For BaNi2As2 (I4/mmm), the strain along [001] under uniaxial stress is sought at which the volume per atom equals 20.565 Å³ within 0.010 Å³. All runs use PBE in VASP. The data cover the settings -2, -1, 0, +1 and +2 % and no others.

The search begins at 0 %, with a result of 20.500 Å³.

So far the result is too low, and stretching a crystal usually gives it more volume. The search therefore moves to +1 %, which gives 20.559 Å³.

The search is complete after two runs, since the result lies within the tolerance.